Finding the share of O replaced by N that sets the density of states near the Fermi level of InAuO2 (R-3m)

Task: find the share of O replaced by N at which InAuO2 (R-3m) has a density of states near the Fermi level of 0.40 states/eV per atom, within 0.02 states/eV per atom. The runs use PBEsol in FLEUR MaX-R8.1. The geometries used here were relaxed with another method, r2SCAN. Runs are possible only at 0, 7.14, 12.5 and 25 %.

First run: 12.5 %. Result: 0.36 states/eV per atom. The result is too low. To find which way to go, the next run is at 7.14 %. It gives 0.27 states/eV per atom. The last step went the wrong way. The next run is at 25 %, on the other side. It gives 0.46 states/eV per atom. The results for 12.5 % and 25 % bracket 0.40 states/eV per atom. Both miss the tolerance. We report 12.5 % as the closest, with 0.36 states/eV per atom. A straight line through the two results gives about 17.5 % for the target.